Search for the thickness of a film with (110) faces that brings the mean nearest-neighbour distance of ZrPtSi (half-Heusler) to 2.5348 Å, within 0.0008 Å, using PET-OMat-S+D3(BJ) calculations in UPET 0.3.1. Only 4.3, 6.4, 8.6 and 10.7 Å can be run, and nothing else is available.

First run at 10.7 Å: 2.5524 Å. An end setting was used first and its value is too high. Only one side is left to search, and 8.6 Å comes next, with 2.5407 Å. Moving on in the same direction to 6.4 Å, since the last step fell short, gives 2.5349 Å. This is close enough to 2.5348 Å, so the search ends here, after three runs.